This memo tracks a search: for Hf3Si3N8 (R3), what share of Hf replaced by Zr brings the longitudinal speed of sound to 7.3 km/s within 0.1 km/s? Each run uses PET-OMat-S in UPET. The settings available for runs are 0, 33.3, 66.7 and 100 %, and only those.

We start at 33.3 % and get 6.4 km/s. That is too low, and one run does not show which way to move, so the second run goes at 100 %. It gives 7.3 km/s. That result is within the tolerance, which wraps up the search after two runs.